Finding the biaxial strain in the (0001) plane at which CaGaSiH (P3m1) reaches the wanted mean nearest-neighbour distance

This report tracks a search for the biaxial strain in the (0001) plane that brings the mean nearest-neighbour distance of CaGaSiH (P3m1) to 2.0382 Å within 0.0030 Å, using r2SCAN in VASP. Runs are possible only at -3, -1.5, 0, +1.5 and +3 %.

The first result, at 0 %, is 2.0652 Å. It is known that stretching a crystal usually moves its atoms apart. With the value too high, the next setting is −1.5 %, and it gives 2.0506 Å. A straight line through the last two results meets the target at about −2.8 %, so we run at the nearest available setting, −3 %, and get 2.0362 Å. 2.0362 Å at −3 % meets the target of 2.0382 Å. Total: three runs.

Each run from this report appears below in the sequence in which it was made.

```
strain (%)	mean nearest-neighbour distance (Å)
0	2.0652
-1.5	2.0506
-3	2.0362
```